We want the band gap of In3Ru (P4_2/mnm) to equal 0.161 eV, within 0.010 eV. The setting we vary is the biaxial strain in the (001) plane. Each run is an r2SCAN calculation in VASP. Keep in mind that only a few settings are available. They are 0, +1.2, +2.4 and +3.6 %.

At 0 %, the first calculation yields 0.398 eV. The first run sat at one end of the range of settings, and its result came out too high. That leaves settings on one side only. The next run, at +1.2 %, gives 0.380 eV. We moved in the right direction, but not far enough. The next run is further on, at +3.6 %. It gives 0.155 eV. That is what we wanted. The target of 0.161 eV is reached within the tolerance, and the search ends after three runs.

Here are all the runs from this text, one per row, in the order they were made.

```
strain (%)  band gap (eV)
0                   0.398
1.2                 0.380
3.6                 0.155
```